At what pressure does NbNO (I4_1md) reach a band gap of 1.08 eV, to within 0.01 eV? To find out, we run PBE calculations in SIESTA 5.4.2 at several settings. Only the following settings are available for runs: 0, 4, 8 and 16 GPa.

We start at 4 GPa and get 1.04 eV. Too low so far. A second run at 16 GPa will show which direction to take, and it gives 0.91 eV. Going by a straight line through the two latest results, the target should be at roughly 0.3 GPa. So we take 0 GPa, the nearest available, and obtain 1.07 eV. The result falls within the tolerance, which completes the search.